At which biaxial strain in the (001) plane does the volume per atom of LaTaPb2O6 (C2/m) reach 15.704 Å³ within 0.020 Å³? Determined by calculations with r2SCAN in VASP 6.6.1. Only the settings -2.4, -1.2, 0, +1.2 and +2.4 % are available for runs.

Run 1 at 0 %: 15.563 Å³. Current value: too low. Because stretching a crystal usually gives it more volume, the search moves to +1.2 % and obtains 15.643 Å³.

A straight line through the last two runs reaches the target at about +2.1 %. The nearest available setting, +2.4 %, gives 15.700 Å³. That matches 15.704 Å³ within tolerance, and the search stops here, after three runs.

The table lists every run in the order performed.

| strain (%) | volume per atom (Å³) |
|---|---|
| 0 | 15.563 |
| 1.2 | 15.643 |
| 2.4 | 15.700 |